Finding the strain along [0001] under uniaxial stress that gives CrSi2 (P6_422) a chosen uniaxial stress

The strain along [0001] under uniaxial stress is varied until the uniaxial stress of CrSi2 (P6_422), calculated with PBEsol in VASP, lies within 0.9 GPa of -10.2 GPa. Calculations are available only at -2.4, -1.2, +1.2 and +2.4 %.

The search starts at +1.2 %, which gives 4.4 GPa. -2.4 % comes next and gives -10.3 GPa. It was chosen because the value so far is too high and more stretching needs more tensile stress. That lies close enough to the target of -10.2 GPa, and the search stops here. Interpolating between the runs gives about -2.38 % for exactly -10.2 GPa.